Search over the pressure for a target density in MoSi2 (I4/mmm)

The target is a density of 6.36 g/cm³ ± 0.01 g/cm³ for MoSi2 (I4/mmm). The pressure is varied and each setting is evaluated with r2SCAN in GPAW 26.7.0. Calculations are available only at the following settings: 0, 1.5, 3 and 6 GPa.

Starting at 0 GPa, the calculation returns 6.27 g/cm³. The current value is too low. Since pressure raises the density, the next run uses 1.5 GPa and gives 6.32 g/cm³.

A straight line through the last two runs reaches the target at about 2.7 GPa. The nearest available setting, 3 GPa, gives 6.36 g/cm³. As this is within tolerance of the target value, no further runs are needed.

The table below lists every run in the sequence in which it was carried out.

```
pressure (GPa)  density (g/cm³)
0                          6.27
1.5                        6.32
3                          6.36
```